# Finding a crystal with a specified minimum direct gap among crystals of space group Imm2

The question is which of 12 crystals of space group Imm2 has a minimum direct gap of 4.148 eV, within 0.080 eV. The minimum direct gap is calculated for one candidate at a time with SCAN in VASP 6.6.1. Geometries were taken from a previous relaxation with r2SCAN. The following table lists the mean atomic mass of the candidates, which is known beforehand.

```
candidate  mean atomic mass (u)
B3Sb2As                    58.5
Mg5TeSeS3                  42.4
Al3Ga2Sb5                  82.9
GaInCu2O4                  47.0
ScGaCu2O4                  38.2
Zn2CdO3                    48.5
Al4GaSb5                   78.6
LaSc3O6                    37.0
B3SbAs2                    50.7
Cd4HgTe5                  128.8
AlIn2As2P                  72.9
ZnCdHgSe3                 102.5
```

Since earlier results for crystals of space group Imm2 show that a smaller minimum direct gap is mostly found together with a higher mean atomic mass, the candidates were chosen accordingly.

The first candidate is B3Sb2As, for which a minimum direct gap of 1.470 eV is obtained.

Too low a value is obtained, so the search moves to a lower mean atomic mass. LaSc3O6, at 37.0 u, gives 4.136 eV.

This is therefore the crystal that was being looked for, with the target of 4.148 eV met within tolerance.